Aim: to find the biaxial strain in the (0001) plane at which the maximum zone-centre phonon frequency without LO shift of InAlN2 (P3m1) reaches 711.8 cm⁻¹, within 2.0 cm⁻¹. Method: LDA calculations in CP2K. The available settings are limited to -2, -1, 0, +1 and +2 %, and each run uses one of these.

An initial run at 0 % returns 721.3 cm⁻¹. The result lies above the target. A single run cannot indicate the direction of change, so a second is made at -2 %, returning 741.1 cm⁻¹. On a linear estimate the target lies at about +1.0 %. Of the settings available, +1 % is nearest. It gives 711.1 cm⁻¹. With this result inside the tolerance, the search is concluded.